### Target Fermi velocity of Al2CoNi (P2/m): search over biaxial strain in the (010) plane

The Fermi velocity of Al2CoNi (P2/m) is to reach 3.341 ×10⁵ m/s, within 0.006 ×10⁵ m/s, by choice of the biaxial strain in the (010) plane. Runs use PBEsol in GPAW 26.7.0. The settings open to calculation are -1.5, -0.75, 0, +0.75 and +1.5 %, and no others.

A first run at 0 % yields 3.354 ×10⁵ m/s.

The result lies above the target, and a single run gives no direction. The run at −1.5 % gives 3.440 ×10⁵ m/s.

That step went the wrong way. Reversing to +1.5 % gives 3.317 ×10⁵ m/s.

The last two runs, joined by a straight line, put the target at about +0.91 %. The run at +0.75 %, nearest available, gives 3.326 ×10⁵ m/s.

Between the neighbouring settings 0 % and +0.75 % the result passes 3.341 ×10⁵ m/s without either coming within the tolerance. The nearest result is 3.354 ×10⁵ m/s, for 0 %. A straight line between the two gives the target at about +0.35 %.